Task: find the biaxial strain in the (0001) plane that brings the minimum direct gap of YAlGaInO6 (R3) to 4.34 eV. The result may deviate by 0.02 eV. We compute with HSE06@PBE in GPAW. The structures used here come from a relaxation with r2SCAN. The search is limited to the settings -0.5, 0, +0.5 and +1 %.

At 0 %, the first run yields 4.56 eV. The result exceeds the target. We need a second point to see the trend. At +0.5 %, the value is 4.45 eV. A linear estimate puts the target at about +1.00 %. The closest setting we can use is +1 %. This yields 4.34 eV. This matches the target of 4.34 eV within the tolerance. The search ends after three runs.